## A search over biaxial strain in the (0001) plane for a target in-plane stress of Os (hcp)

We want to find the biaxial strain in the (0001) plane at which the in-plane stress of Os (hcp) reaches −11.2 GPa, within 2.0 GPa. To answer this, we run calculations with r2SCAN in the unnamed plane-wave code. Our runs are limited to the settings -1.6, -0.8, +0.8 and +1.6 %.

We begin with a run at +1.6 %, which gives 13.1 GPa. So far the result is too high. We know that more stretching needs more tensile stress. This points to −0.8 %, which yields −7.7 GPa. The direction is right but the step is too small. At −1.6 %, further along, the result is −16.5 GPa. The target of −11.2 GPa lies between the results for −1.6 % and −0.8 %, two neighbouring settings, but neither result falls within the tolerance. The closest is −0.8 %, with −7.7 GPa. A straight line between the two results reaches the target at about −1.12 %.